### Screening crystals of space group C2 by transverse speed of sound

This page tracks a search among 11 crystals of space group C2. The goal is a transverse speed of sound of 5.6 km/s, give or take 0.1 km/s. Candidates are calculated one by one with GFN1-xTB in tblite. The table below gives the known mean atomic mass of each candidate.

```
candidate	mean atomic mass (u)
TaSi5Ge6	63
Al3Ga4As7	63
ScAlGa2In4N8	49
B5As2P3	30
Al5As2P3	38
Ga3In2P5	59
Al2Ga3InP6	47
Si5SnC6	28
Al4GaInAs2P4	47
Zr3HfSe7S	86
In5As2P3	82
```

Among crystals of space group C2, a higher mean atomic mass mostly goes with a lower transverse speed of sound. This comes from earlier results. It helps us pick the next candidate.

The first candidate is Al4GaInAs2P4. Its transverse speed of sound comes out as 2.9 km/s. The value falls short. Si5SnC6 has a lower mean atomic mass, namely 28 u. We calculate it and get 5.6 km/s. The result is close enough to the target. So this crystal is the one we wanted.